## Screening crystals of the NiAs type by Fermi velocity

One candidate at a time, calculations with PBEsol in Quantum ESPRESSO determine the Fermi velocity until one of 11 crystals of the NiAs type gives 4.448 ×10⁵ m/s within 0.200 ×10⁵ m/s.

The table below gives the known mean atomic mass for all candidates.

```
candidate  mean atomic mass (u)
CoSe                         69
CrP                          41
PtGe                        134
CrN                          33
AgAs                         91
CrAs                         63
CuPt                        129
VN                           32
HgS                         116
CoTe                         93
TiSb                         85
```

The search relies on a trend from earlier results for crystals of the NiAs type: where the mean atomic mass is higher, the Fermi velocity is mostly higher as well. The first result, for CoSe, is 3.191 ×10⁵ m/s. That is too low, so the next candidate has a higher mean atomic mass: CoTe, with a mean atomic mass of 93 u. It gives 3.563 ×10⁵ m/s. Since the value lies below the target, the search picks HgS, whose mean atomic mass of 116 u is higher. It gives 4.387 ×10⁵ m/s. This matches the target of 4.448 ×10⁵ m/s, and the search ends after three runs.